This workflow looks for the pressure that brings the volume per atom of LiSbS2 (Pmmm) to 21.914 Å³, with a tolerance of 0.200 Å³. The calculations use PET-OMat-S in UPET. Calculations are possible at 0, 2, 4 and 8 GPa. Settings in between these values are not covered.

A first run is made at 4 GPa. It gives 21.114 Å³. The next setting follows from the fact that pressure lowers the volume per atom. Since the value so far is too low, the run is made at 0 GPa, and the result is 22.971 Å³.

From the last two runs, a linear estimate puts the target at about 2.3 GPa. The run is made at 2 GPa, the nearest available setting, and gives 21.954 Å³. With this result inside the tolerance, the workflow stops, having used three runs in total.

The runs discussed so far appear below, listed in the order in which they were made.

```
pressure (GPa)  volume per atom (Å³)
4                             21.114
0                             22.971
2                             21.954
```